### The pressure required for a chosen change in volume per atom in Y2Al3BN6 (Cm)

Question: at which pressure does the change in volume per atom of Y2Al3BN6 (Cm) reach −3.196 %, within 0.200 %? We answer it with calculations using PET-OMat-S+D3(BJ) in UPET 0.3.1. The available settings are 1.5, 3, 4.5 and 6 GPa. There are no runs at any other setting.

At 6 GPa, the result is −4.285 %. We started at one end of the settings and landed too low. So the search continues on the only side left, with 4.5 GPa, giving −3.311 %. This lies within the tolerance of the target, and the search is done.